**The biaxial strain in its plane required for a set work function in HfSnSe4 (single layer)**

Problem: find the biaxial strain in its plane for which the work function of HfSnSe4 (single layer) equals 5.68 eV within a tolerance of 0.01 eV. Calculations use PBEsol in VASP. Consider only -1, -0.5, 0, +0.5 and +1 %, since runs at any other setting are not possible here.

A first calculation at 0 % gives 5.77 eV.

Since the value is too high and one run does not fix the direction, a second point is taken at -1 %. It gives 5.68 eV.

The value 5.68 eV at -1 % satisfies the condition. The search ends after two runs.